## The refractive index we want: a search through crystals of space group R-3m

The task is to find, among 10 crystals of space group R-3m, one whose refractive index is 1.97, within 0.01. I calculate candidates one by one with LDA in VASP 6.6.1.

We already have the minimum direct gap for every candidate from earlier calculations. They are:

| candidate | minimum direct gap (eV) |
|---|---|
| K2CdSe2O6 | 4.15 |
| SrCaS2 | 2.69 |
| SrCdO2 | 2.30 |
| NaICl2 | 2.21 |
| Na2CdSe2O6 | 3.92 |
| SrCaO2 | 3.35 |
| RbLaO2 | 3.17 |
| Rb2CdSe2O6 | 4.12 |
| Cs2ICl | 3.84 |
| Cs2CdSe2O6 | 4.04 |

Earlier results for crystals of space group R-3m show that those with a larger minimum direct gap mostly have a lower refractive index, and I use that to guide the choice.

First comes NaICl2. Its refractive index is 2.02. The value is too high. Next is SrCaS2, with a larger minimum direct gap of 2.69 eV, and it gives 2.28. The value for SrCaS2 moves away from the target, which shows that the minimum direct gap is not the whole story. Since the result lies above the target, I pick Cs2CdSe2O6, whose minimum direct gap is larger at 4.04 eV. It gives 1.88. A linear estimate places the target at a minimum direct gap near 3.74 eV. Among the remaining crystals, Cs2ICl with 3.84 eV is closest. It gives 1.70. Cs2ICl breaks the rule of thumb and lands further from the target. The minimum direct gap is only part of it. Since the result lies below the target, I pick RbLaO2, whose minimum direct gap is smaller at 3.17 eV. It gives 1.97. This meets the target 1.97 within the tolerance, and the search ends with this crystal.